Finding the strain along [0001] under uniaxial stress at which Si3GeC4 (P3m1) reaches a target transverse strain

Which strain along [0001] under uniaxial stress gives Si3GeC4 (P3m1) a transverse strain of -0.059 %, within 0.020 %? Runs with PBEsol in Quantum ESPRESSO are carried out until this is settled. Each run must use one of the following settings: -1.5, -0.75, +0.75 and +1.5 %.

We begin at -0.75 % and obtain 0.077 %. Because the current value is too high and a crystal that is stretched in one direction usually shrinks across it, the setting is moved accordingly. The run at +0.75 % gives -0.073 %. This agrees with the target of -0.059 % within the tolerance, which concludes the search after two runs. An interpolation between the runs places the exact value of -0.059 % at about +0.610 %.